Strain along [001] under uniaxial stress as a means of setting the mean nearest-neighbour distance of SiGeSn (Pmm2)

The aim is to find, by calculation with r2SCAN in VASP, the strain along [001] under uniaxial stress for which the mean nearest-neighbour distance of SiGeSn (Pmm2) equals 2.5176 Å within 0.0005 Å. Calculations are available at -1.5, -0.75, 0, +0.75 and +1.5 % and at no other settings.

The first run, at -1.5 %, gives 2.5074 Å.

It is known that stretching a crystal usually moves its atoms apart. Given a value that is too low, the search turns to 0 %, where the result is 2.5120 Å.

The linear estimate from the last two runs is about +1.83 %, and the nearest available setting, +1.5 %, yields 2.5173 Å.

With this result inside the tolerance, the search stops here, having taken three runs.

Gathered here, in the order of their execution, are all the runs described in this section.

```
strain (%)	mean nearest-neighbour distance (Å)
-1.5	2.5074
0	2.5120
1.5	2.5173
```